### Looking through crystals of space group R3m for the target volume per atom

We go through 11 crystals of space group R3m one at a time, computing the volume per atom with PET-OMat-S in UPET, until one lands within 0.90 Å³ of 25.98 Å³.

Each candidate comes with a known mean atomic mass, as follows:

\begin{tabular}{lr}
\hline
candidate & mean atomic mass (u) \\
\hline
HfSiCN & 58.1 \\
Cu2IBr & 83.5 \\
Mg3ZnSe3S & 50.9 \\
Al2In3P4N & 53.6 \\
Si3Ge2 & 45.9 \\
Mg2Pb2TeSe3 & 103.4 \\
Cd5Te3Se2 & 110.3 \\
Al2Ga3Bi2Sb3 & 104.6 \\
HfSeS & 96.5 \\
Hg7Te5Se2 & 157.1 \\
Mg3ScGaO6 & 25.8 \\
\hline
\end{tabular}

Among crystals of space group R3m, a higher mean atomic mass mostly goes with a larger volume per atom, according to earlier results. The search uses this to pick candidates.

1. Starting candidate Hg7Te5Se2. Result: 35.18 Å³.
2. Above target, so a lower mean atomic mass is next: Cd5Te3Se2 (110.3 u) gives 33.71 Å³.
3. Since the value is too high, we try Cu2IBr, which has a lower mean atomic mass (83.5 u). Result: 25.61 Å³.

That settles it. This crystal is the one sought, found after three runs.